In this part we want to find which of 10 crystals of space group P3m1 that contain iridium has a c-axis product of resistivity and mean free path of 12.7 ×10⁻¹⁶ Ω m², within 0.2 ×10⁻¹⁶ Ω m². The c-axis product of resistivity and mean free path is calculated for one candidate at a time with PBEsol in VASP. Here are the volumes per atom of all the candidates, as found in earlier calculations.

| candidate | volume per atom (Å³) |
|---|---|
| Al2CuIr | 14.09 |
| AlCuAgIr | 14.18 |
| Co2RhIr | 12.32 |
| AlPtIr | 14.24 |
| AlCoIr2 | 13.12 |
| Al3CoNiIr | 12.27 |
| AlCuIr2 | 13.51 |
| NiIr2Ru | 13.14 |
| CoIr | 12.51 |
| CuIr | 13.02 |

Previous results for crystals of space group P3m1 that contain iridium suggest that the volume per atom and the c-axis product of resistivity and mean free path tend to rise together: a larger volume per atom mostly means a larger c-axis product of resistivity and mean free path. We let this guide our choice.

For NiIr2Ru, our first candidate, we get a c-axis product of resistivity and mean free path of 5.5 ×10⁻¹⁶ Ω m².

The value is below the target, so we picked AlCuIr2, which has a larger volume per atom (13.51 Å³). Its result is 12.7 ×10⁻¹⁶ Ω m².

This matches 12.7 ×10⁻¹⁶ Ω m² within the tolerance, so the search is over.